8 crystals of space group C2/m that contain selenium. Looking for an effective electron mass of 0.20 mₑ (within 0.01 mₑ). One calculation per candidate, rev-vdW-DF2 in VASP 6.6.1. Known from earlier runs: the band gap of each candidate. See the table.

| candidate | band gap (eV) |
|---|---|
| AlSe | 1.3 |
| WMoTeSe3 | 0.7 |
| GePSe3 | 0.6 |
| Ga2SeS | 0.9 |
| In2TeSe | 0.4 |
| As2Se3 | 0.5 |
| InSe | 0.6 |
| GaSe | 0.5 |

Earlier results on crystals of space group C2/m that contain selenium: band gap and effective electron mass mostly rise together. A larger band gap usually means a larger effective electron mass. This guides which candidate to try. First candidate: As2Se3. Effective electron mass: 0.11 mₑ. Under target, so larger band gap next. Candidate WMoTeSe3, band gap 0.7 eV. Result: 0.54 mₑ. Too high. Next comes GePSe3, whose band gap is smaller at 0.6 eV. Its result is 0.20 mₑ. That matches the target of 0.20 mₑ. This is the crystal we looked for.